The task is to find a crystal with a band gap of 2.3 eV, within 0.1 eV, among 11 crystals that contain zirconium. Calculations run one by one with PBEsol in the unnamed code.

Known formation energies from earlier calculations, listed by candidate:

```
candidate   structure  formation energy (eV/atom)
Ba3ZrTi2O9     P4/mmm                      −3.259
ZrNbTe2Se2       P2/m                      −0.843
ZrSnPb2O6       Fm-3m                      −1.981
Zr2SiGe        Pmn2_1                      −0.959
Zr2Nb3C2N3         Cm                      −1.175
ZrO2         I4_1/amd                      −3.472
ZrGeO4          P-4m2                      −2.377
ZrCdN2           P3m1                      −0.817
Zr3Ti2NbN6       C2/m                      −1.750
BaSrZrTiO6       Pmmm                      −3.281
ZrHf2TiSi4         Pm                      −0.905
```

Guide for this search: among crystals that contain zirconium, those with a higher formation energy mostly have a smaller band gap. This comes from earlier results.

First: Zr2SiGe. Result: 0.0 eV.

The result is below the target. ZrGeO4 has a lower formation energy (−2.377 eV/atom) and is tried next. It gives 1.1 eV.

The value is too low, so the search moves to a lower formation energy. BaSrZrTiO6 has −3.281 eV/atom, and its result is 2.3 eV.

This crystal fits. The search is complete after three runs.